Finding the strain along [010] under uniaxial stress that gives LaGa2Ni (Cmmm) a target mean nearest-neighbour distance

The target here is a mean nearest-neighbour distance of 2.6701 Å for LaGa2Ni (Cmmm), accepted within 0.0020 Å. Runs at different values of the strain along [010] under uniaxial stress are calculated with PBE in the unnamed plane-wave code until one meets it. Only the settings 0, +1.2, +2.4 and +3.6 % can be computed.

Starting at 0 %, the calculation returns 2.6458 Å. The next setting follows from the fact that stretching a crystal usually moves its atoms apart. Since the value so far is too low, the run is made at +1.2 %, and the result is 2.6582 Å. From the last two runs, a linear estimate puts the target at about +2.4 %. The run is made at +2.4 %, the nearest available setting, and gives 2.6703 Å. With this result inside the tolerance, the workflow stops, having used three runs in total.